Calculations with MACE-MPA-0 in MACE were used to find the share of Ga replaced by In that brought the mean nearest-neighbour distance of GaAs (zinc blende) to 2.68 Å, within 0.01 Å. Only the settings 0, 25, 50, 75 and 100 % were available for runs.

The series began at 0 %, with a result of 2.49 Å. The first run had used a setting at one end of the range, and its result was too low. Only settings on one side were left, so 50 % came next. It gave 2.56 Å. Since the last step had not gone far enough, the next run went further, to 75 %, and gave 2.58 Å. Still short of the target after a step in the right direction, so the setting was moved on to 100 %. Result: 2.68 Å. This result was close enough to the target of 2.68 Å, within the tolerance, and the search was finished.

The runs were as follows, in the order they were done.

| share replaced (%) | mean nearest-neighbour distance (Å) |
|---|---|
| 0 | 2.49 |
| 50 | 2.56 |
| 75 | 2.58 |
| 100 | 2.68 |